Using UPET 0.3.1 with PET-OMat-S, I looked for the pressure at which the lattice parameter c of K2TiMoO6 (P4/mmm) came to 7.6555 Å, allowing a deviation of 0.0200 Å. Only the settings 0, 5, 10, 15 and 20 GPa were available for runs, so I could not check anything in between.

The starting point was 5 GPa, and the run there gave 7.8727 Å. With the result too high, I used the fact that pressure usually shortens the lattice parameters to pick the side of the next step. 15 GPa gave 7.7130 Å. The last two runs, joined by a straight line, pointed to about 18.6 GPa. The closest setting I could use was 20 GPa, and it gave 7.6501 Å. The result was within the tolerance, which ended the search after three runs.

The table below lists every run from above, in the order it was made.

```json
[
  {"pressure (GPa)": 5, "c (Å)": 7.8727},
  {"pressure (GPa)": 15, "c (Å)": 7.7130},
  {"pressure (GPa)": 20, "c (Å)": 7.6501}
]
```